**Finding the pressure that gives NaZnSb (P4/nmm) a chosen density**

Here the pressure serves as the setting to be tuned. The goal is a density of 5.003 g/cm³ for NaZnSb (P4/nmm), within 0.030 g/cm³, as calculated with optB86b-vdW in VASP. The available runs cover the settings 0, 1, 2 and 3 GPa. No other setting can be run.

The first run, at 0 GPa, gives 4.785 g/cm³. It is known that pressure raises the density. With the current value too low, this fixes the side on which the next setting lies. The run at 1 GPa gave 4.924 g/cm³. A straight line through the last two runs reaches the target at about 1.6 GPa. The nearest available setting is 2 GPa, which gives 5.050 g/cm³. The search ends without a setting that meets the target. The results for the neighbouring settings 1 GPa and 2 GPa enclose the target of 5.003 g/cm³. Both lie outside the tolerance. The better of the two is 2 GPa, which gives 5.050 g/cm³. Interpolating linearly between them gives about 1.6 GPa for the target.

The table that follows records each run in the sequence in which it was performed.

```
pressure (GPa)  density (g/cm³)
0                         4.785
1                         4.924
2                         5.050
```